# Finding the pressure that gives HfSnSO2 (P4/mmm) a chosen minimum direct gap

We seek the pressure at which HfSnSO2 (P4/mmm) has a minimum direct gap of 0.905 eV, to within 0.006 eV, and determine it with r2SCAN calculations in GPAW. Calculations are available only at the following settings: 0, 2, 4 and 6 GPa.

We begin at 0 GPa and obtain 0.947 eV. A value that is too high at the very edge of the range leaves only one side to search. Of the settings on that side, 4 GPa comes next. It gives 0.861 eV. The last two runs, joined by a straight line, point to roughly 2.0 GPa. At 2 GPa, the nearest available setting, the result is 0.904 eV. This lies within the tolerance of the target, so the search ends after three runs.